Our task is to find the biaxial strain in the (0001) plane at which Nb2V3Mo (R-3m) has a volume per atom of 15.465 Å³, within 0.020 Å³. We shall do this by running r2SCAN calculations in VASP. We are limited to a fixed set of settings here, namely -3, -2, -1 and 0 %, so no other values can be chosen.

A first run at 0 % returns 15.622 Å³.

So far the value is too high. Since stretching a crystal usually gives it more volume, the next setting to try is -1 %, which gives 15.472 Å³.

This is within the tolerance, so the search ends here.